Finding the strain along [100] under uniaxial stress that gives Ga2Te5 (I4/m) a chosen volume per atom

For Ga2Te5 (I4/m), we look for the strain along [100] under uniaxial stress that gives a volume per atom of 33.25 Å³, to within 0.04 Å³. Each run is an HSE12 calculation in the unnamed plane-wave code. We can carry out runs at 0, +0.75, +1.5 and +2.25 % and at no other settings.

Starting at 0 %, we find 32.46 Å³.
So far the value is too low. Physics gives a clear hint here: stretching a crystal usually gives it more volume. Following that hint, we move to +0.75 % and obtain 32.72 Å³.
Drawing a straight line through the last two results, we expect the target at roughly +2.28 %. We run at +2.25 %, the closest available setting, and obtain 33.26 Å³.
This result lies within the tolerance, which completes the search.

To keep track of the procedure, the table below shows every run in turn, from the first to the last.

| strain (%) | volume per atom (Å³) |
|---|---|
| 0 | 32.46 |
| 0.75 | 32.72 |
| 2.25 | 33.26 |